At what biaxial strain in the (111) plane does GaAl3As4 (P-43m) get a minimum direct gap of 1.761 eV, within 0.010 eV? Calculations with G0W0@PBEsol in VASP answer that. Structures came from an earlier relaxation with PBEsol. As for the grid, it covers -2.25, -1.5, -0.75 and 0 % and nothing in between, since no other settings could be run.

Starting at 0 %, the result is 1.836 eV.

With the first run at the end of the range already too high, the search could only move one way. Running -1.5 % gave 1.734 eV.

The runs at -1.5 % and 0 % fall on either side of the target. Going to -0.75 %, between the two, gives 1.792 eV.

Since -1.5 % and -0.75 % are adjacent settings and their results straddle 1.761 eV without either landing within tolerance, there is nothing more to try. The nearest is -1.5 %, giving 1.734 eV. Drawing a straight line between the two gives about -1.15 %.